Identifying, among point defects in crystals that contain zirconium, a crystal with a specified change in volume per atom

To find a crystal with a change in volume per atom of 0.911 %, within 0.100 %, among 11 point defects in crystals that contain zirconium, the candidates are calculated successively with PBE+D3(BJ) in the unnamed plane-wave code.

The candidates, together with their distances to the site's neighbours from earlier calculations, are listed below.

```
candidate    crystal structure                                                               defect  mean distance to neighbours (Å)
ZrGeTe4                 Cmc2_1                                           Bi-doped, cell of 36 atoms                             3.03
ZrPCl                     P3m1  S-doped, +2.4% biaxial strain in the (0001) plane, cell of 27 atoms                             2.59
ZrPtSe2S2                P-3m1                                           Sb-doped, cell of 48 atoms                             2.92
ZrHfSe2S2                 P3m1                                           Cl-doped, cell of 24 atoms                             2.66
ZrSeS                     C2/m                                           Br-doped, cell of 36 atoms                             2.81
ZrHf2Se5S                 P3m1                                           Sc-doped, cell of 63 atoms                             2.68
ZrHf2Te3Se3               P3m1                                           Ti-doped, cell of 36 atoms                             2.70
Zr3Se4S2                 P-3m1                                            P-doped, cell of 36 atoms                             2.55
ZrMoS4                   P-6m2  I-doped, −1.6% biaxial strain in the (0001) plane, cell of 24 atoms                             2.92
ZrSn2SeS5                 P3m1                                                               20% As                             2.82
ZrTiSe2S2                 P3m1                                            I-doped, cell of 36 atoms                             2.95
```

The choice is guided by a trend in earlier results for point defects in crystals that contain zirconium: those with a larger distance to the site's neighbours mostly show a larger change in volume per atom.

1. The first candidate is S-doped ZrPCl, for which the change in volume per atom comes out as -1.449 %.
2. Since the value falls short of the target, the next candidate should have a larger distance to the site's neighbours. The choice falls on ZrSn2SeS5 with 20% As (2.82 Å), which gives 0.844 %.

With this value, the crystal meets the target of 0.911 % and the search is complete after two runs.